# Dependence of the Young's modulus of MgAg (CsCl type) on share of Ag replaced by Au

A target Young's modulus of 72 GPa, with a tolerance of 1 GPa, is set for MgAg (CsCl type). The required share of Ag replaced by Au is located by calculations with PET-OMAD-S in UPET. Runs are restricted to 0, 25, 50, 75 and 100 %.

A value of 80 GPa results from the initial run at 50 %. This is too high, and one run does not show which way to go, so a second run is made at 75 %. It gives 83 GPa. The search is reversed after a step in the wrong direction, and 25 % is calculated next, giving 77 GPa. The direction of the last step was correct, though not sufficient. At 0 %, further along, 72 GPa is obtained. The result is close enough to 72 GPa, so the search is ended. In total, four runs were made.

A complete list of the runs, in the order in which they were carried out, is given below.

| share replaced (%) | Young's modulus (GPa) |
|---|---|
| 50 | 80 |
| 75 | 83 |
| 25 | 77 |
| 0 | 72 |